At what strain along [0001] under uniaxial stress does Zr3CN (R-3) reach a density of 6.69 g/cm³, within 0.01 g/cm³? I addressed this with a series of PET-MAD-S 1.6 calculations in UPET 0.3.1. Calculations can be carried out only at the following settings: -1.6, -0.8, 0, +0.8 and +1.6 %.

I began at 0 % and obtained 6.66 g/cm³. Given that stretching a crystal usually lowers its density, and that the value so far was too low, the appropriate next setting was −1.6 %. At this setting I found 6.72 g/cm³. From a linear estimate through the last two points, the target should lie at roughly −0.80 %. I chose −0.8 % as the nearest available setting, which gave 6.69 g/cm³. The result agrees with the target within the tolerance, and the search was complete after three runs.